Which of 9 crystals that contain cobalt has a density of 10.22 g/cm³, within 0.20 g/cm³? Candidates are calculated one at a time with PBE in the unnamed plane-wave code. The candidates and their known mean atomic masses are listed below.

```
candidate          mean atomic mass (u)
Mn2Co4HgGe (R-3m)                  77.4
CoNiCuRh (C2)                      71.0
Co9Cu (Amm2)                       59.4
Fe3Co2Pt (P2/m)                    80.1
Co2PdPt (P4mm)                    104.8
MnCo2Ni (Pmm2)                     57.9
V2CoNiSi2 (P-4m2)                  45.9
Co4B3 (C2/c)                       38.3
CdCo2O4 (Pmmn)                     42.0
```

For crystals that contain cobalt, earlier results link the mean atomic mass to the density. Those with a higher mean atomic mass mostly have a higher density. The search makes use of this trend.

Starting with Co2PdPt, the result is 12.97 g/cm³.

This result is too high, so the next candidate should have a lower mean atomic mass. It is Mn2Co4HgGe, with a mean atomic mass of 77.4 u, and gives 10.22 g/cm³.

This crystal meets the target within the tolerance. The search is complete.